Question: at which pressure does the mean nearest-neighbour distance of ZnGeN2 (R3m) reach 1.847 Å, within 0.002 Å? Calculations with PBEsol in VASP 6.6.1 are used to answer it. Runs are available only at 0, 5, 10 and 15 GPa.

First, at 0 GPa: 1.873 Å. The value so far is too high. Since pressure usually brings the atoms closer together, the next run moves to 5 GPa, which gives 1.858 Å. A straight line through the last two runs reaches the target at about 8.7 GPa. The nearest available setting is 10 GPa, which gives 1.846 Å. Since this is within tolerance, the search ends after three runs.